### Finding the strain along [001] under uniaxial stress that gives ScNbGe2O8 (I-4) a chosen minimum direct gap

The question is at which strain along [001] under uniaxial stress the minimum direct gap of ScNbGe2O8 (I-4) reaches 3.02 eV, within 0.01 eV. Calculations with PBEsol in VASP answer it. Values can be obtained at -1, 0, +1 and +2 %, but not in between.

The first setting is 0 %. It gives 2.98 eV.

This lies below the target. To find the direction, a second run is made at -1 %. The result is 2.94 eV.

A straight line through the last two points crosses the target at about +1.0 %. The run at +1 %, the nearest setting, gives 3.02 eV.

This meets the target of 3.02 eV within the tolerance. The search is complete.

The following table gives every run in this section, in the order in which it was carried out.

| strain (%) | minimum direct gap (eV) |
|---|---|
| 0 | 2.98 |
| -1 | 2.94 |
| 1 | 3.02 |